To find the pressure at which GeSnO2 (Cmc2_1) attains an effective electron mass of 0.327 mₑ, within 0.006 mₑ, we performed a series of optB88-vdW calculations with SIESTA. Since runs are possible only at 0, 1.5, 3 and 4.5 GPa, the answer is restricted to these values.

An initial calculation at 0 GPa yields 0.404 mₑ. With the first run at the edge of the range giving too high a value, the search could continue in one direction only, and the run at 1.5 GPa then gave 0.354 mₑ. A straight line through the last two results reaches the target at about 2.3 GPa. The nearest available setting is 3 GPa, which gives 0.326 mₑ. This value lies within the tolerance, so the search was complete after three runs.